Which of 14 crystals with the rock-salt structure has a density of 8.5 g/cm³, within 0.1 g/cm³? The density is calculated for one candidate at a time with PET-OMat-S in UPET.

Each candidate is listed below with its mean atomic mass, which is already known.

```
candidate  mean atomic mass (u)
CoO                       37.47
GeSb                      97.19
FeO                       35.92
SnPb                     162.95
ZrB                       51.02
CrTe                      89.80
TiO                       31.93
PbSb                     164.48
BaTe                     132.47
KBr                       59.50
BeSe                      43.99
NiSb                      90.23
TmP                       99.95
DyP                       96.74
```

Earlier data on crystals with the rock-salt structure link the mean atomic mass to the density. A higher mean atomic mass there mostly means a higher density. This directs the search.

The search starts with FeO. The result is 5.6 g/cm³. This is too low. A crystal with a higher mean atomic mass is next: TmP, with 99.95 u. It gives 7.6 g/cm³. Linear estimate from the last two results: mean atomic mass of about 128.76 u. Nearest remaining candidate: BaTe, at 132.47 u. Result: 4.9 g/cm³. The result for BaTe moved away from the target, against the rule of thumb. The mean atomic mass is not all that counts. With the value too low, the next choice is PbSb, whose mean atomic mass of 164.48 u is higher. The calculation gives 8.5 g/cm³. The search ends with this crystal, after four runs. Its result is within the tolerance.